Calculations with UPET at the PET-OMAD-S level are employed to determine the share of Se replaced by S at which the volume per atom of LiIn2BiSe2 (I-4m2) equals 27.7 Å³ within 0.1 Å³. It should be kept in mind that the available settings are limited to 0, 25, 50, 75 and 100 %.

The opening run is made at 75 % and returns 27.4 Å³. The first value undershoots, and to learn which way to proceed a run at 50 % is added, which gives 28.1 Å³. No available setting satisfies the target of 27.7 Å³. The results for the adjacent settings 50 % and 75 % lie on either side of it without coming within the tolerance, and the nearer of them, 75 %, gives 27.4 Å³. Interpolating linearly between the two suggests that the target would be reached at about 64 %.